Target: an in-plane stress of 2.364 GPa for Ag (hcp), within 0.200 GPa. The biaxial strain in the (11-20) plane is varied. Runs use PBEsol in SIESTA. Runs are available only at -1.5, -0.75, +0.75 and +1.5 %.

Starting at +0.75 % gives 1.126 GPa.

The value is too low, and more stretching needs more tensile stress. So +1.5 % comes next. It gives 2.253 GPa. That is close enough to 2.364 GPa. Search done after two runs.